The search covers 12 crystals that contain nitrogen. Target: a band gap of 3.962 eV, tolerance 0.100 eV. Each candidate is calculated separately with GLLB-SC in GPAW 26.7.0. The crystal structures were relaxed beforehand with a different method, PBEsol.

The mean atomic mass of each candidate is already known and is listed below.

\begin{tabular}{lrr}
\hline
candidate & structure & mean atomic mass (u) \\
\hline
Mg2SiSnN4 & I-4 & 31 \\
SrPbNF & R3m & 82 \\
SrSiN2 & Cmce & 36 \\
YSc3GaN5 & Cmcm & 36 \\
Ge2SiN4 & R3m & 33 \\
LiNO3 & R-3c & 14 \\
Al2InN3 & I-4m2 & 35 \\
SrHfN2 & R-3m & 74 \\
ScGaN2 & P-4m2 & 36 \\
YScInN3 & Imm2 & 48 \\
ScInN2 & R-3m & 47 \\
Zr2SiGe3N8 & Cm & 39 \\
\hline
\end{tabular}

The choice of candidate follows a trend seen in earlier results for crystals that contain nitrogen. There, a higher mean atomic mass mostly comes with a smaller band gap.

1. The first candidate is SrPbNF, with a band gap of 3.146 eV.
2. To raise the value, a crystal with a lower mean atomic mass is taken: SrHfN2, at 74 u. Its result is 1.721 eV.
3. Against the rule of thumb, SrHfN2 moved the result away from the target. The mean atomic mass does not determine the outcome alone. The search goes on. To raise the value, a crystal with a lower mean atomic mass is taken: Zr2SiGe3N8, at 39 u. Its result is 2.174 eV.
4. Since the value falls short of the target, LiNO3 is chosen next for its lower mean atomic mass of 14 u. Result: 5.546 eV.
5. By a linear estimate from the last two results, the target lies at a mean atomic mass near 26 u. Mg2SiSnN4, at 31 u, is the closest remaining candidate and gives 3.983 eV.

This crystal meets the target of 3.962 eV within tolerance. The search ends after five runs.